Which pressure brings the lattice parameter a of YTaO4 (P-4m2) to 3.5095 Å, within 0.0020 Å? Calculations with PET-OMAD-S, done in UPET 0.3.1, settle this. Only the settings 0, 2.5, 5, 7.5 and 10 GPa can be computed.

Start at 0 GPa. The run gives 3.5516 Å. The value is too high. We know that pressure usually shortens the lattice parameters. So we move to 2.5 GPa. The result is 3.5402 Å. From the last two runs, a straight line puts the target at about 9.2 GPa. At 10 GPa, the closest setting, the run gives 3.5095 Å. This is close enough. The search stops.